**Searching among crystals that contain antimony for a given maximum atomic spin moment**

The task is to find, among 11 crystals that contain antimony, a crystal whose maximum atomic spin moment is 3.22 μB to within 0.10 μB. Each candidate is calculated in turn with PBE, using GPAW. From earlier calculations we know the density of states near the Fermi level of each candidate, and these values are collected in the table that follows.

```
candidate      structure  DOS within 0.2 eV of the Fermi level (states/eV per atom)
FeMoSbP               Pm                                                       0.77
TiMnSb2            P-3m1                                                       0.74
TiFeSb4             I422                                                       0.68
Mn2InNi4Sb          R-3m                                                       0.65
Cr2SbAs            P-6m2                                                       0.65
Co2Cu2SbAs          P4mm                                                       0.76
Fe2Cu2SbAs          P4mm                                                       0.47
MnAuSb      half-Heusler                                                       0.47
InCoAu2Sb           P3m1                                                       0.94
Ca2VSbO6            I4/m                                                       0.47
MnPd2Sb          Heusler                                                       0.42
```

For crystals that contain antimony, earlier results suggest that a higher density of states near the Fermi level mostly goes with a smaller maximum atomic spin moment. This trend helps us decide which candidate to try next. The calculation for MnAuSb, our first candidate, yields 4.06 μB. Too high. A crystal with a higher density of states near the Fermi level should bring us closer, so we try Mn2InNi4Sb with 0.65 states/eV per atom, which gives 3.50 μB. A straight line through the last two results puts the target at a density of states near the Fermi level of about 0.74 states/eV per atom. Of the candidates left, TiMnSb2 is closest, at 0.74 states/eV per atom. It gives 3.22 μB. That makes this crystal the one sought, and no further candidates need to be checked.